# A crystal with a chosen mean nearest-neighbour distance among crystals of space group P3 that contain oxygen

To find, among 15 crystals of space group P3 that contain oxygen, the one with a mean nearest-neighbour distance of 1.6739 Å, within 0.0200 Å, I calculated the candidates one by one using PBEsol in VASP 6.6.1. The mean atomic mass, which did not need calculating, is given for each candidate in the table below.

```
candidate     mean atomic mass (u)
Na3S2O                          25
HfSiGe2O8                       40
TiSi2GeO8                       25
SiGePb2O8                       54
TiSi3O8                         22
GeSn3O8                         46
ZrSi3O8                         25
Si3SnO8                         28
Na6Se5O                         46
Si2GeSnO8                       31
ZrSi2GeO8                       29
Mg4Ta2O9                        40
MgZn4CdO6                       41
HfTi2GeO8                       40
Li2MgPbAsPO8                    34
```

Earlier results for crystals of space group P3 that contain oxygen show that those with a higher mean atomic mass mostly have a larger mean nearest-neighbour distance, and I used this to guide the choice.

For Li2MgPbAsPO8, the first one I calculated, the result was 1.7812 Å. Being too high, the result pointed to a crystal with a lower mean atomic mass. That was ZrSi2GeO8, at 29 u, with a result of 1.6595 Å. That matches 1.6739 Å, so this crystal is the one the search was after.